This search goes through 9 crystals of space group Cc to find a band gap of 0.91 eV within 0.10 eV. The calculations use G0W0@PBE in VASP, one candidate at a time. Structure relaxation had been done separately with PBEsol.

For all candidates, the mean atomic mass is known in advance, as listed below.

| candidate | mean atomic mass (u) |
|---|---|
| GaAgTeSe | 96.04 |
| Al2S3 | 30.03 |
| AlGa2N3 | 34.74 |
| TiGeN2O | 32.90 |
| YAlGaN3 | 37.94 |
| SiO2 | 20.03 |
| Al2Te3 | 87.35 |
| Ga3As2P | 65.00 |
| Al3AsP2 | 36.30 |

The choice of candidates is guided by earlier results for crystals of space group Cc. In these, the band gap is mostly smaller when the mean atomic mass is higher.

The first calculation, for AlGa2N3, gives 3.84 eV. Since the value is too high, Ga3As2P is taken next for its higher mean atomic mass of 65.00 u. The result is 1.75 eV. This result is too high, so the next candidate should have a higher mean atomic mass. It is Al2Te3, with a mean atomic mass of 87.35 u, and gives 2.03 eV. Against expectation, the result for Al2Te3 is further from the target. The mean atomic mass gives only a rough guide. Since the value is too high, GaAgTeSe is taken next for its higher mean atomic mass of 96.04 u. The result is 0.88 eV. This value is within the tolerance. The search ends with this crystal, after four runs.